At which thickness of a hydrogen-capped film with (10-10) faces does the ionisation energy of Si3Sn (P-3m1) come to 4.29 eV, within 0.03 eV? Calculations with revTPSS, carried out in VASP, are used to answer this. Prior to the calculations, each crystal structure had been relaxed with PBE. A run may be performed at each of the settings 3.5, 7, 10.5 and 14 Å, but at no other setting.

The initial calculation at 14 Å yields 4.24 eV. The first run, at the extreme setting, gave a value that was too low, which leaves only one direction open. The run at 7 Å comes next and yields 4.45 eV. Since the results at 7 Å and 14 Å enclose the target, 10.5 Å is chosen next, between the two. The result is 4.31 eV. This is within the tolerance, and the search ends here.